For TiRu (CsCl type), we are looking for the pressure that gives a linear thermal expansion coefficient at 300 K of 5.6 ×10⁻⁶/K within 0.1 ×10⁻⁶/K. Each run is a PBEsol calculation in VASP 6.6.1. For now, the set of settings we can run is limited to 0, 3, 6 and 9 GPa.

We started at 9 GPa and got 5.3 ×10⁻⁶/K.

A value that is too low from the very end of the range narrows things down to one side. Our next run therefore used 3 GPa, and it returned 6.0 ×10⁻⁶/K.

From the last two points, a straight line hits the target at roughly 6.4 GPa. The closest setting on offer is 6 GPa, with a result of 5.6 ×10⁻⁶/K.

We are now within the tolerance of the target, so no further runs are needed. In total the search took three runs.